The question is which of 9 films that contain magnesium has an electron affinity of 2.8 eV, to within 0.1 eV. To answer it, we calculate the electron affinity candidate by candidate, using LDA in SIESTA. From earlier calculations we already know the band gap of each candidate. Here they are:

```
candidate	crystal structure	film	band gap (eV)
MgSnCS(11-20)	R3m	3.8 Å	0.897
Mg2Zn3F10(001)	–	8 Å, Mg at the surface	4.444
MgZnSeS(11-20)	P3m1	16.1 Å	2.363
MgO(001)	rock salt	8.5 Å	4.005
MgCdTeS(11-20)	R3m	8.6 Å	1.917
MgCdTe2(11-20)	P3m1	9.1 Å	2.173
CaMgS2(10-10)	R-3m	5.6 Å	2.113
MgZn2S3(010)	Cc	5.7 Å	2.854
Mg3Zn2O5(0001)	–	11 Å, Zn at the surface	2.256
```

Here is a helpful pattern from earlier results: among films that contain magnesium, the electron affinity mostly falls as the band gap rises. So we let the band gap guide our choice. Our first candidate, MgO(001), gives 1.3 eV. Since the result is too low, the next candidate should have a smaller band gap. We take MgZnSeS(11-20) (2.363 eV) and get 3.7 eV. With a straight line through the last two results, the target should be at a band gap of about 2.979 eV. Nearest to that among the rest is MgZn2S3(010), at 2.854 eV, which gives 3.1 eV. Here the search comes to an end without a hit. To see why, look at the range: based on what we have computed and the rule behind the search, the band gap should sit between 2.854 eV and 4.005 eV. Every candidate still left lies outside it. Of the crystals we did compute, MgZn2S3(010) came closest, with 3.1 eV.